**The formation energy of crystals of space group P-4 that contain arsenic: a targeted search**

Which of 10 crystals of space group P-4 that contain arsenic has a formation energy of −0.327 eV/atom, within 0.030 eV/atom? The formation energy was calculated for one candidate at a time with PBEsol in VASP.

The following table gives the previously known mean atomic mass for every candidate.

```json
[
  {"candidate": "Al2Ga2SbAsP2", "mean atomic mass (u)": 57},
  {"candidate": "Na6AsPSe8", "mean atomic mass (u)": 55},
  {"candidate": "CdPbAsP", "mean atomic mass (u)": 106},
  {"candidate": "ZnSnSbAs", "mean atomic mass (u)": 95},
  {"candidate": "Na6AsPS8", "mean atomic mass (u)": 31},
  {"candidate": "MgGeSbAs", "mean atomic mass (u)": 73},
  {"candidate": "AlGa8InAs10", "mean atomic mass (u)": 72},
  {"candidate": "ZnSiAsP", "mean atomic mass (u)": 50},
  {"candidate": "TaNb2AsO10", "mean atomic mass (u)": 43},
  {"candidate": "ZnSnAsP", "mean atomic mass (u)": 72}
]
```

For crystals of space group P-4 that contain arsenic, earlier results indicate that the formation energy is mostly higher where the mean atomic mass is higher. The choice of candidates follows this tendency.

The value obtained for TaNb2AsO10, the starting candidate, is −2.353 eV/atom.

To raise the result, a candidate with a higher mean atomic mass is needed. CdPbAsP, at 106 u, gives 0.101 eV/atom.

Linear estimate from the last two points: target at a mean atomic mass of about 95 u. Closest remaining candidate: ZnSnSbAs, at 95 u. Result: −0.060 eV/atom.

The last two results define a straight line. It reaches the target at a mean atomic mass of about 77 u. Among those left, MgGeSbAs is closest, at 73 u, and gives −0.116 eV/atom.

As the result exceeds the target, the search moves to a lower mean atomic mass. The next candidate, AlGa8InAs10 (72 u), yields −0.309 eV/atom.

The result falls within the tolerance, so this crystal is the one that was looked for, and the search ends after five runs.